To find the thickness of a film with (110) faces at which the minimum direct gap of CsCl (CsCl type) comes to 5.66 eV (within 0.01 eV), I did a series of HSE06@PBE calculations with GPAW 26.7.0. All structures had been relaxed beforehand with PBEsol. Only 5.7, 11.5, 17.2 and 23 Å are available as settings for these runs.

The run at 5.7 Å came first, with 5.60 eV. After the first result came back too low at an end of the range, the search could only go one way. 11.5 Å was next in line and returned 5.66 eV. Since that falls inside the tolerance, no further runs were needed. In total it took two runs.